Using PBEsol in VASP 6.6.1, we searched for the thickness of a hydrogen-capped film with (111) faces giving a minimum direct gap of 0.28 eV for Ge (diamond), to within 0.02 eV. Only the settings 6.6, 9.8, 13.1 and 16.4 Å were accessible to the calculations.

A first run at 6.6 Å gave 0.68 eV. Because the first run, at an extreme setting, already gave a value that was too high, the search could only move in one direction. 13.1 Å came next and gave 0.34 eV.

The previous step fell short, so 16.4 Å, further along, came next. It gave 0.27 eV. The value was within the tolerance, which ended the search.